The goal is a band gap of 0.792 eV for WMo3S8 (Imm2), give or take 0.008 eV. The question is what biaxial strain in the (010) plane gets there. We use vdW-DF-cx calculations in SIESTA to find out. The atom positions and cell shapes come from an earlier relaxation with PBE+D3(BJ). Runs were possible at a fixed set of settings only. These were -1.5, 0, +1.5 and +3 %.

The search begins at 0 %, with a result of 0.769 eV. That is too low. One run does not show which way to go, so we try +1.5 %. It gives 0.696 eV. The value moved away from the target. The next run is at -1.5 %, in the other direction. The result is 0.811 eV. The best the search can offer is -1.5 %, with 0.811 eV. It is not within the tolerance. The target of 0.792 eV lies between the results for the neighbouring settings -1.5 % and 0 %. On a straight line between those results, it would be reached at about -0.8 %.